Searching among crystals of space group P4/mmm for a crystal with a prescribed maximum zone-centre phonon frequency without LO shift

The task is to identify, among 11 crystals of space group P4/mmm, a crystal whose maximum zone-centre phonon frequency without LO shift equals 518 cm⁻¹ within 30 cm⁻¹. Calculations are performed with PET-MAD-S 1.6 in UPET for one candidate at a time. Earlier calculations provide the mean nearest-neighbour distance for every candidate, and these values are collected in the table below.

```
candidate   mean nearest-neighbour distance (Å)
RhW                                        2.74
GeSnTeSe                                   3.00
Li5GaTeN2                                  2.11
TaNbP2                                     2.53
Al2PtRh                                    2.61
KAgBr2                                     3.24
Sr2VInO6                                   2.09
KWN2F                                      2.16
Ti4Al5Ag                                   2.82
K2ClF                                      2.97
Sc2AlGaSb4                                 2.91
```

Since earlier results for crystals of space group P4/mmm show a lower maximum zone-centre phonon frequency without LO shift mostly accompanying a larger mean nearest-neighbour distance, this relation serves as a guide in the search. As the first candidate we take GeSnTeSe. Its maximum zone-centre phonon frequency without LO shift comes out at 106 cm⁻¹. To raise the value toward the target, a crystal with a smaller mean nearest-neighbour distance is chosen next: KWN2F, at 2.16 Å, which gives 510 cm⁻¹. That agrees with the target of 518 cm⁻¹ closely enough, so this is the crystal in question, and the search stops.